The question here is at which biaxial strain in the (001) plane the in-plane stress of ZrTiPb2O6 (Pmm2) reaches -2.33 GPa, within 0.30 GPa. Calculations with PBEsol in VASP 6.6.1 answer it. Since the calculations can only be done at -1.6, -0.8, +0.8 and +1.6 %, the question really comes down to which of these settings gets closest.

A first run at +0.8 % gives 1.55 GPa. The current result is too high, and more stretching needs more tensile stress. Putting those two together, the next setting to try was -0.8 %. It gave -1.38 GPa.

The last two points, joined by a straight line, hit the target at about -1.32 %. The nearest setting to that is -1.6 %, which comes out at -2.52 GPa. Since this is within the tolerance, the search is finished, with three runs in total.